## Search for a target Debye temperature among crystals of four elements

The target was a Debye temperature of 207.7 K, within 10.0 K, and the candidates were 8 crystals of four elements. I calculated them one at a time with PET-OMAD-S in UPET. For each candidate, the mean nearest-neighbour distance from earlier calculations is shown in the table.

```
candidate           mean nearest-neighbour distance (Å)
InB5Sb5As (Cm)                                   2.2518
AlIn5Sb4As2 (P3m1)                               2.6943
PdPtSbAs (P3m1)                                  2.6575
ZrTiMo2Si4 (Pmm2)                                2.5442
Be5CdTe3S3 (P3m1)                                2.2454
BaSrCu4O4 (I-4m2)                                1.9674
Sc3GaIn3N7 (R3m)                                 2.2397
AlGa4InN6 (P3)                                   1.9386
```

Earlier results for crystals of four elements showed that those with a larger mean nearest-neighbour distance mostly had a lower Debye temperature, so I used that to guide the choice. My first pick was InB5Sb5As, with a result of 361.7 K. The result was above the target, so the next candidate needed a larger mean nearest-neighbour distance. I chose ZrTiMo2Si4 (2.5442 Å), which gave 446.1 K. The step to ZrTiMo2Si4 led away from the target, against expectation, so the mean nearest-neighbour distance did not tell the whole story. The search continued. Since the value was too high, I went for AlIn5Sb4As2, with a larger mean nearest-neighbour distance of 2.6943 Å. It came out at 206.7 K. The result was within the tolerance, so the search among the crystals ended here after three runs.